Adjusting pressure to obtain a given density for Mo2TeS3 (Imm2)

The question taken up next concerns Mo2TeS3 (Imm2): which pressure gives it a density of 6.431 g/cm³, to within 0.030 g/cm³? It is settled by calculations with PBE+D3(BJ) in VASP 6.6.1. Calculations are available at 0, 2, 4 and 6 GPa and at no other settings.

At 0 GPa, the starting point, the result is 6.003 g/cm³. With the current result too low, the next step follows from the fact that pressure raises the density. That step is 2 GPa, and its value is 6.232 g/cm³. Drawing a straight line through the two latest points, one expects the target at roughly 3.7 GPa. At 4 GPa, the nearest setting available, the calculation gives 6.412 g/cm³. Here the result agrees with the target of 6.431 g/cm³ to within the tolerance, and the search closes after three runs.